We search 10 crystals of space group P2/m for a transverse speed of sound of 3.6 km/s, with a tolerance of 0.1 km/s. Candidates are calculated one by one using PET-MAD-S 1.6 in UPET 0.3.1. The table below lists the volume per atom of each candidate from earlier calculations.

\begin{tabular}{lr}
\hline
candidate & volume per atom (Å³) \\
\hline
Hf4Si3Ge & 17.8 \\
YSc2Al3N6 & 10.9 \\
VW2MoSi8 & 13.1 \\
Zr4Si3Ge & 18.8 \\
Li3AgB4C4 & 8.4 \\
Ti4Si3Ge & 14.9 \\
Na2LiSb3S6 & 20.9 \\
Mg3SbAs & 23.7 \\
HfTiNb2N4 & 10.7 \\
HfTiRu2O8 & 11.1 \\
\hline
\end{tabular}

For crystals of space group P2/m, earlier results link a larger volume per atom to a lower transverse speed of sound in most cases. The choice of candidates follows this rule. First we calculate YSc2Al3N6: the transverse speed of sound is 5.6 km/s. This is too high, so the next candidate has a larger volume per atom: Na2LiSb3S6, with 20.9 Å³. It gives 2.9 km/s. We need a higher value and therefore a smaller volume per atom. The next candidate, Hf4Si3Ge (17.8 Å³), yields 2.1 km/s. Hf4Si3Ge does not follow the rule of thumb: its result lies further from the target. Other factors besides the volume per atom matter, so we continue. We need a higher value and therefore a smaller volume per atom. The next candidate, HfTiRu2O8 (11.1 Å³), yields 3.6 km/s. The result matches the target of 3.6 km/s, so this is the crystal sought. The search ends after four runs.